Finding a crystal with a given elastic constant C12 among crystals of space group P3m1 that contain sulfur

The candidates are 11 crystals of space group P3m1 that contain sulfur. The goal is an elastic constant C12 of 45.82 GPa, within 0.70 GPa. We calculate the elastic constant C12 of one candidate after another, with PBEsol in VASP. The table below gives the mean nearest-neighbour distance for each candidate. The values come from earlier calculations.

| candidate | mean nearest-neighbour distance (Å) |
|---|---|
| Cd4TeSeS2 | 2.576 |
| CdHgS2 | 2.534 |
| Zn6Se5S | 2.409 |
| BeCd3Se2S2 | 2.405 |
| Zn3Te2S | 2.472 |
| Mg6TeS5 | 2.469 |
| Zn2BeCd3S6 | 2.334 |
| Zn2SeS | 2.364 |
| Hg3Te2S | 2.684 |
| Cd3Te2S | 2.667 |
| MgZn2CdS4 | 2.374 |

We choose by mean nearest-neighbour distance. For crystals of space group P3m1 that contain sulfur, a larger mean nearest-neighbour distance has mostly gone with a lower elastic constant C12. Cd3Te2S is calculated first. Its elastic constant C12 is 34.83 GPa. Too low. Next is Zn3Te2S, whose mean nearest-neighbour distance is smaller (2.472 Å). The result is 37.52 GPa. The value is too low. A smaller mean nearest-neighbour distance should help, so we try Zn2BeCd3S6 (2.334 Å). It gives 51.53 GPa. A straight line through the last two results puts the target at a mean nearest-neighbour distance of about 2.390 Å. Of those left, BeCd3Se2S2 comes nearest, with 2.405 Å. It gives 45.51 GPa. The result meets 45.82 GPa. This is the crystal we sought, found after four runs.